Determination of the share of Mg replaced by Ca at which MgSe (wurtzite) attains a specified lattice parameter a

For MgSe (wurtzite), runs with r2SCAN in the unnamed plane-wave code were used to locate the share of Mg replaced by Ca that gives a lattice parameter a of 4.35 Å ± 0.04 Å. Results exist for the settings 0, 25, 50, 75 and 100 % only. Intermediate settings were not computed.

At 0 %, the initial calculation yields 4.22 Å. A value that is too low at the outermost setting leaves only one direction open. This was the outcome of the first run, and the search continued with 25 %, which gave 4.33 Å. This value lies within the tolerance of the target, and the search stops after two runs.